Target: a density of 6.39 g/cm³ for GaIn3N4 (Pm), within 0.01 g/cm³. The biaxial strain in the (001) plane is varied. Runs use PBE in CP2K 2026.2. Runs are available only at -1.5, -0.75, 0, +0.75 and +1.5 %.

Starting at 0 % gives 6.44 g/cm³. Current value: too high. It is known that stretching a crystal usually lowers its density. That points to +0.75 %, which gives 6.39 g/cm³. That is close enough to 6.39 g/cm³. Search done after two runs.